### Choosing among films with (100) faces that contain ruthenium by surface energy

Which crystal has a surface energy of 2.73 J/m², within 0.08 J/m²? There are 11 films with (100) faces that contain ruthenium to choose from. We calculate the surface energy for one at a time, with PBEsol in Quantum ESPRESSO 7.5. Earlier calculations give the mean nearest-neighbour distance of each candidate. They are listed below.

| candidate | crystal structure | film | mean nearest-neighbour distance (Å) |
|---|---|---|---|
| NiRuSi2(100) | P2_1 | 9.1 Å | 2.333 |
| TiRuO4(100) | Cmmm | 9.7 Å | 1.901 |
| RhRu(100) | C2 | 9.1 Å | 2.564 |
| CoRu3(100) | Imm2 | 5.3 Å | 2.458 |
| VRuO4(100) | Cmmm | 13.0 Å | 1.883 |
| SrRuO3(100) | Pnma | 5.5 Å | 2.020 |
| YRu2Si2(100) | I4/mmm | 6.2 Å | 2.487 |
| GaRu3(100) | I4/mmm | 7.4 Å | 2.548 |
| Mn2RuGe(100) | Ama2 | 4.1 Å | 2.473 |
| NbRuO4(100) | Cmmm | 9.7 Å | 1.944 |
| RuWO4(100) | Cmmm | 13.5 Å | 1.915 |

Earlier results for films with (100) faces that contain ruthenium show that those with a larger mean nearest-neighbour distance mostly have a higher surface energy. We use this to choose the next candidate.

We start with VRuO4(100). The result is 1.09 J/m².

The value is below the target. The next candidate should have a larger mean nearest-neighbour distance. We take Mn2RuGe(100), whose mean nearest-neighbour distance is 2.473 Å. The result is 2.15 J/m².

We are too low. A crystal with a larger mean nearest-neighbour distance should help. RhRu(100) has 2.564 Å and gives 3.19 J/m².

A straight line through the last two results puts the target at a mean nearest-neighbour distance of about 2.524 Å. Of the crystals left, GaRu3(100) comes nearest, with 2.548 Å. It gives 2.69 J/m².

The search ends here, since this crystal is the one we looked for.